**Finding the pressure that gives Si9Ge (Cm) a target lattice parameter c**

The target is a lattice parameter c of 9.3225 Å for Si9Ge (Cm), with a tolerance of 0.0090 Å. We vary the pressure and compute each setting with SevenNet-l3i5 in SevenNet. Runs are possible only at 0, 1.5, 3 and 6 GPa, and the search therefore stays within this set.

We begin with a run at 3 GPa. It gives 9.4169 Å.

The current value is too high. Since pressure usually shortens the lattice parameters, the search moves to 6 GPa, which gives 9.3285 Å.

The value falls within the tolerance. We stop the search.